## Finding the pressure that gives O (P4_2/mnm) a target band gap

The question here is at which pressure the band gap of O (P4_2/mnm) reaches 3.439 eV, within 0.080 eV. We answer it with HSE06+D3 calculations in VASP 6.6.1. Calculations are possible at 0, 2, 4, 6 and 8 GPa, and at no other settings.

Our first setting is 0 GPa, which gives 4.069 eV.

With the first run at the end of the range already too high, every remaining candidate lies on one side. The workflow picks 2 GPa and obtains 3.404 eV.

That is close enough to 3.439 eV, and the search ends after two runs.